From 13 crystals of space group P4/mmm that contain tungsten, a crystal with a Debye temperature of 267.32 K, within 10.00 K, was sought. Each candidate was calculated individually with MACE-MPA-0 in MACE.

For each candidate, the volume per atom was already available from earlier calculations and is listed here.

<table>
<tr><th>candidate</th><th>volume per atom (Å³)</th></tr>
<tr><td>TaAlW4Mo2</td><td>16.012</td></tr>
<tr><td>TaWSi2Ge2</td><td>14.833</td></tr>
<tr><td>WMoO6</td><td>14.337</td></tr>
<tr><td>CoPtW6</td><td>15.137</td></tr>
<tr><td>Co2RhW</td><td>12.689</td></tr>
<tr><td>TaVW2</td><td>15.992</td></tr>
<tr><td>ReWO6</td><td>14.005</td></tr>
<tr><td>TiCu2W</td><td>14.275</td></tr>
<tr><td>NiW</td><td>13.406</td></tr>
<tr><td>TiTaW2</td><td>16.582</td></tr>
<tr><td>Hf5WN6</td><td>11.442</td></tr>
<tr><td>Ta4WMo5</td><td>16.657</td></tr>
<tr><td>WSnO4</td><td>10.759</td></tr>
</table>

Earlier results for crystals of space group P4/mmm that contain tungsten showed that those with a larger volume per atom mostly had a lower Debye temperature. This guided the choice of candidates.

For ReWO6, the first crystal calculated, the result was 562.28 K. The value was above the target. A crystal with a larger volume per atom, TiTaW2 at 16.582 Å³, was calculated next and yielded 270.10 K. This matched the target of 267.32 K within the tolerance, so this crystal was the one being looked for.